Among 10 arsenic-doped crystals that contain tellurium, one was sought with a maximum gap near the Fermi level of 1.32 eV, within 0.04 eV. The PBEsol calculations, run in GPAW, took one candidate at a time.

The distance to the site's neighbours of the candidates had been calculated before, and the values appear in the table below.

```
candidate	crystal structure	defect	mean distance to neighbours (Å)
MgCdTe2	R3m	As-doped, +0.75% biaxial strain in the (0001) plane, cell of 28 atoms	2.593
Li2Cu2TeSe	P4mm	As-doped, cell of 24 atoms	2.602
ZnTe	wurtzite	As-doped, cell of 36 atoms	2.398
Cd2TeSe	R3m	As-doped, cell of 28 atoms	2.568
Al6Te2Se3S	–	As-doped, sheet, cell of 36 atoms	2.431
Al4Te2SeS	–	As-doped, sheet, cell of 32 atoms	2.470
GeTe	R3m	As-doped, +1% biaxial strain in the (0001) plane, cell of 32 atoms	2.798
Li8TeS3	Pm-3m	As-doped, cell of 48 atoms	2.562
WTe2	–	As-doped, sheet, cell of 36 atoms	2.559
Ge6Te3SeS2	P1	As-doped, cell of 24 atoms	2.604
```

For arsenic-doped crystals that contain tellurium, earlier results suggested that a larger distance to the site's neighbours usually meant a smaller maximum gap near the Fermi level, so the search followed that lead. The first candidate was As-doped Li2Cu2TeSe, with a maximum gap near the Fermi level of 0.69 eV. With the result too low, the next pick was As-doped Al4Te2SeS, whose distance to the site's neighbours was smaller at 2.470 Å. It gave 1.16 eV. The last two points, on a straight line, placed the target at a distance to the site's neighbours of about 2.425 Å. Among those left, As-doped Al6Te2Se3S with 2.431 Å came closest. Its result was 1.28 eV. The match was close enough to 1.32 eV, and the search among the crystals ended with this one.